# Screening films that contain germanium by work function

The aim is to find, among 14 films that contain germanium, a crystal whose work function is 4.63 eV within 0.04 eV. We use PBEsol in the unnamed plane-wave code and calculate one candidate at a time. From earlier calculations, the candidates have the following mean nearest-neighbour distances.

| candidate | crystal structure | film | mean nearest-neighbour distance (Å) |
|---|---|---|---|
| LaCo2Ge2(100) | I4/mmm | 6.0 Å | 2.4214 |
| TiNiGe2(100) | Pmn2_1 | 9.7 Å | 2.4554 |
| TiVGe4(110) | F222 | 8.5 Å | 2.5223 |
| Hf2SiGe3(100) | – | 8 Å, Si at the surface | 2.6008 |
| TaSi3Ge2C2(11-20) | P3m1 | 6.7 Å | 2.0250 |
| IrRuSiGe(110) | P4mm | 4.1 Å | 2.5176 |
| BaMgAgGe2(100) | I-4m2 | 4.5 Å | 2.7212 |
| NiRuGe2(001) | P2_1 | 14.2 Å | 2.3919 |
| TaSiGe(0001) | – | 9 Å, Si at the surface | 2.5814 |
| GeC3N4(010) | – | 11 Å, Ge at the surface | 1.4887 |
| ScAgGe(10-10) | P-62m | 15.7 Å | 2.6694 |
| NiPdSiGe(010) | Pmn2_1 | 10.9 Å | 2.3718 |
| TiPtGe(110) | half-Heusler | 6.3 Å | 2.5090 |
| Si2GeC(100) | Pmn2_1 | 5.1 Å | 1.9961 |

The choice is guided by a trend seen in earlier results for films that contain germanium: a larger mean nearest-neighbour distance mostly means a smaller work function. We start with BaMgAgGe2(100), which gives 2.93 eV. Too low, so we pick a smaller mean nearest-neighbour distance. For GeC3N4(010), with 1.4887 Å, we get 4.87 eV. Too high, so we pick a larger mean nearest-neighbour distance. For Si2GeC(100), with 1.9961 Å, we get 4.87 eV. This is too high, so we go to a crystal with a larger mean nearest-neighbour distance: TaSi3Ge2C2(11-20), whose mean nearest-neighbour distance is 2.0250 Å. It gives 4.76 eV. The result is above the target. Next is NiPdSiGe(010), with a larger mean nearest-neighbour distance of 2.3718 Å, which gives 4.65 eV. This crystal meets the target of 4.63 eV, so the search stops after five runs.